Using LDA in SIESTA 5.4.2, we search for the strain along [0001] under uniaxial stress at which Mg2Zn3Cd3O8 (P3m1) has a transverse strain of 0.43 %, to within 0.10 %. Calculations are available only at -2.4, -1.2, +1.2 and +2.4 %.

A first run at +2.4 % returns -0.95 %. It is known that a crystal that is stretched in one direction usually shrinks across it. As the result was too low, the search moved to -1.2 % and obtained 0.49 %. This result lies within the tolerance, which ends the search after two runs.